Target: shear modulus of 81.9 GPa (tolerance 3.0 GPa). Candidates: 10 crystals of space group P6_3/mmc. Method: PET-OMAD-S, UPET 0.3.1, one candidate per run. Values of the mean nearest-neighbour distance, known from earlier calculations, are:

```
candidate  mean nearest-neighbour distance (Å)
NaNbO2                                    2.19
Sc2Ge                                     2.79
KCuTe                                     2.89
LiNbO2                                    2.11
KNbO2                                     2.26
SrAl2As2                                  2.64
TiBeSi                                    2.31
BaLiP                                     2.84
LiCdSn                                    2.93
VZn3N3                                    1.87
```

For crystals of space group P6_3/mmc, earlier results indicate that the shear modulus is mostly lower where the mean nearest-neighbour distance is larger. Candidates are selected accordingly.

Candidate 1: BaLiP, result 28.0 GPa. Since the value is below the target, KNbO2 is chosen for its smaller mean nearest-neighbour distance (2.26 Å). Result: 88.1 GPa. Linear estimate from the last two results: mean nearest-neighbour distance ≈ 2.32 Å. Nearest remaining candidate: TiBeSi (2.31 Å), result 80.6 GPa. The result matches 81.9 GPa, so this crystal is the one sought. The search ends after three runs.